For TiTaCo6 (P4/mmm), the aim is to find the strain along [100] under uniaxial stress at which the transverse strain becomes 1.401 %, within 0.100 %. This was done with SevenNet-0, using SevenNet 0.13.0. Keep in mind that we can run it at -3, -1.5, +1.5 and +3 %, and at no other setting.

The first run, at +3 %, gave -1.167 %.
Up to now the value is too low. It is known that a crystal that is stretched in one direction usually shrinks across it. Following that, the search moves on to -1.5 %, where the result is 0.667 %.
A linear estimate from the last two runs gives about -3.3 %. The next run was therefore at -3 %, the nearest available setting, with a result of 1.389 %.
That meets the target within the tolerance, so there was no need to go further. In all, the search used three runs.